## Search over pressure for a chosen mean nearest-neighbour distance in Ru (hcp)

For Ru (hcp), the pressure giving a mean nearest-neighbour distance of 2.633 Å within 0.001 Å is sought by calculation (WC, Quantum ESPRESSO 7.5). Runs can be set up at 0, 2, 4 and 6 GPa. Intermediate settings are not possible.

Run 1, at 0 GPa, gives 2.639 Å. Current value: too high. Since pressure usually brings the atoms closer together, the next setting is 2 GPa. Result: 2.634 Å. That meets the target 2.633 Å within tolerance. Search stopped after two runs.